The question is which biaxial strain in the (010) plane gives Zn2Al3InO8 (Cm) a minimum direct gap of 2.26 eV, within 0.01 eV. Runs at several settings with PBE in the unnamed code answer it. For reference, the available settings are -4.5, -3, -1.5 and 0 %, and no others.

Starting at 0 %, the calculation gives 2.12 eV. Since the first run already used the outermost setting and fell short, only one side of the range is left to try. With -1.5 %, the value comes out at 2.20 eV. From the last two runs, a linear estimate gives roughly -2.6 %. The next run is at -3 %, the nearest available setting, with a result of 2.27 eV. With this, the target of 2.26 eV is reached within the tolerance, and no further runs are needed.

Below, the runs described in this text are set out in the order they were done.

\begin{tabular}{lr}
\hline
strain (\%) & minimum direct gap (eV) \\
\hline
0 & 2.12 \\
-1.5 & 2.20 \\
-3 & 2.27 \\
\hline
\end{tabular}